Goal: find the strain along [010] under uniaxial stress at which FeCoNiPd (Pmmm) has a uniaxial stress of -4.179 GPa within 0.400 GPa, using PBEsol calculations in VASP 6.6.1. Runs are possible only at -3, -1.5, +1.5 and +3 %.

Starting at +3 % yields 4.510 GPa. Next is -1.5 %, chosen because more stretching needs more tensile stress and the value so far is too high. It gives -2.075 GPa. From the last two results, a straight line suggests roughly -2.9 %. The nearest choice is -3 %, which gives -3.975 GPa. The target of -4.179 GPa is met within the tolerance, and the search is complete after three runs.